Goal: an ionisation energy of 6.04 eV, within 0.10 eV, among 12 films with (100) faces. Candidates are calculated singly with PBEsol in Quantum ESPRESSO. The band gap of every candidate is already known from earlier calculations. The table lists these values.

| candidate | crystal structure | film | band gap (eV) |
|---|---|---|---|
| Al4GaP5(100) | Imm2 | 7.7 Å | 1.3 |
| GaAlN2(100) | Pca2_1 | 8.2 Å | 2.1 |
| Pb2TeSe(100) | C2/m | 14.5 Å | 0.5 |
| Cu2AgCl3(100) | I-4m2 | 7.5 Å | 0.9 |
| GaInTeS(100) | Pmn2_1 | 8.2 Å | 0.5 |
| TaNO(100) | P2_1/c | 9.8 Å | 1.6 |
| Sr2MgB2S6(100) | C2/m | 4.8 Å | 2.0 |
| LiZnPS4(100) | I-4 | 11.4 Å | 2.6 |
| MgZn3CdSe5(100) | Imm2 | 4.1 Å | 2.2 |
| Si3Ge(100) | Fmm2 | 5.8 Å, H-capped | 1.6 |
| HfTiO4(100) | C2/m | 15.1 Å | 2.3 |
| CaLi2GeO4(100) | I-42m | 12.8 Å | 3.6 |

Earlier results hold a useful trend for films with (100) faces. Their ionisation energies mostly rise with their band gaps, so a larger band gap points to a higher ionisation energy, and this guides the choice.

The calculation for MgZn3CdSe5(100), the first candidate, gives 5.74 eV. This is too low, so the next candidate has a larger band gap: LiZnPS4(100), at 2.6 eV. It gives 6.26 eV. The linear estimate from the last two results places the target near a band gap of 2.4 eV. The closest candidate left is HfTiO4(100) (2.3 eV), which yields 6.00 eV. The match is within the tolerance, so the search over crystals is complete.